### Finding the strain along [010] under uniaxial stress at which In4As2PN (Pm) has the desired uniaxial stress

This search concerns In4As2PN (Pm): which strain along [010] under uniaxial stress brings its uniaxial stress to −1.0 GPa, within 0.2 GPa? Each run is a calculation with PBEsol+D3 in SIESTA. Runs can be carried out at the following settings only: -2.4, -1.2, +1.2 and +2.4 %.

The first run, at +1.2 %, gives 1.0 GPa.

It is known that more stretching needs more tensile stress. With the current value too high, this points to −1.2 % as the next setting, which gives −1.0 GPa. This is within the tolerance, and the search ends here.